Out of 13 crystals that contain oxygen, one is sought whose effective electron mass equals 0.78 mₑ within 0.01 mₑ. The effective electron mass is computed candidate by candidate with SCAN in VASP. The atomic positions and cell shapes had been optimised with r2SCAN in advance. Previous calculations have determined the band gap of all candidates. The table gives these results.

```
candidate,structure,band gap (eV)
Hf3SnO8,Amm2,3.57
HfCd4SnO8,P2/m,1.42
CaHf2PbO6,I-42m,3.76
HgSiH2O4,Pmc2_1,1.06
AlGa2InO6,Cm,2.59
HfSiSn2O8,C2/m,3.07
ZrHfGe2O8,Pm,4.35
LaAl2BiO6,I-42m,2.81
Ba2TiPbO6,P4/mmm,1.05
Ba3Zr2HfO9,P4/mmm,3.77
Si2GeO6,C222,5.25
Ca8Bi3AsO2,Amm2,1.19
Ca4BiAsO,Cmcm,1.25
```

The choice among candidates rests on a trend seen earlier for crystals that contain oxygen. There, a larger effective electron mass mostly accompanies a larger band gap.

1. First, LaAl2BiO6 is examined. Its effective electron mass is 0.30 mₑ.
2. The result is below the target. Moving to a larger band gap leads to ZrHfGe2O8, whose band gap is 4.35 eV. The calculation gives 0.78 mₑ.

This crystal is therefore the one sought, and the search ends.